# Screening crystals of four elements by band gap

The question is which of 13 crystals of four elements has a band gap of 0.833 eV, within 0.100 eV. The band gap is calculated with PBE+D3 in GPAW 26.7.0, one candidate at a time.

Earlier calculations already give the mean nearest-neighbour distance of every candidate. They are listed below.

| candidate | mean nearest-neighbour distance (Å) |
|---|---|
| Al4SbAs2P (Pm) | 2.4539 |
| Li2ZnGe2O6 (P2) | 1.8188 |
| AlGa2InAs4 (P-4m2) | 2.5022 |
| Li2ZnSi2O6 (P2) | 1.7261 |
| Al3AsPN (P3m1) | 2.1550 |
| MgZnAsI (P3m1) | 2.5276 |
| Zn2HgTe2Se (P3m1) | 2.5863 |
| GaInSbAs (P3m1) | 2.5789 |
| In4SbAs2P (Pm) | 2.6343 |
| GaInSbP (R3m) | 2.5042 |
| Ga2In2Sb3P (Amm2) | 2.6062 |
| AlGaIn2As4 (Pmm2) | 2.5273 |
| Zn2CdHgS4 (P3m1) | 2.3855 |

Earlier results for crystals of four elements show that those with a larger mean nearest-neighbour distance mostly have a smaller band gap. I used this to choose the candidates.

In4SbAs2P comes first. The calculation gives 0.000 eV. Too low. I moved to a smaller mean nearest-neighbour distance with Al4SbAs2P (2.4539 Å), which gives 0.761 eV. That meets the target of 0.833 eV, and the search stops after two runs.